This exercise looks for an elastic constant C12 of 27.25 GPa, within 3.00 GPa, among 14 crystals that contain bismuth. Candidates are run one after the other with SevenNet-0+D3(BJ) in SevenNet.

Known values of the mean nearest-neighbour distance from earlier calculations are given for all candidates in the table below.

| candidate | mean nearest-neighbour distance (Å) |
|---|---|
| NaSn2BiO6 (P4/mmm) | 2.18 |
| Al2BiAs (P-4m2) | 2.53 |
| Bi3SbSe6 (R3m) | 2.88 |
| KLiBi2O6 (R3) | 2.17 |
| In2BiAs (P-4m2) | 2.74 |
| In3BiO6 (R3) | 2.17 |
| NaLiBi2O6 (R32) | 2.08 |
| BiSbTeSe2 (R3m) | 2.90 |
| Bi2Te3 (R3m) | 3.10 |
| BiSb3Te3Se3 (R3m) | 2.95 |
| Bi2Se3 (R3m) | 2.90 |
| In2BiSb (P-4m2) | 2.86 |
| BiSbTe2Se (R3m) | 2.98 |
| LiTi2BiO6 (P4/mmm) | 2.08 |

Within crystals that contain bismuth, earlier results show that the elastic constant C12 is mostly lower when the mean nearest-neighbour distance is larger. Candidates are chosen with this in mind.

The search begins with In2BiAs, which gives 32.38 GPa. This is too high, so the next candidate has a larger mean nearest-neighbour distance: In2BiSb, with 2.86 Å. It gives 28.15 GPa. This is the crystal the search was looking for.